This memo tracks a search: for AlB3P2N2 (R3m), what pressure brings the mean nearest-neighbour distance to 1.781 Å within 0.001 Å? Each run uses PBE in CP2K. Keep in mind that the calculations can only be done at 0, 3, 6 and 9 GPa.

The first run, at 6 GPa, gives 1.789 Å. So far the result is too high. We know that pressure usually brings the atoms closer together, so that points to 9 GPa as the next setting. It gives 1.781 Å. The search ends here, since this is within the tolerance. Total: two runs.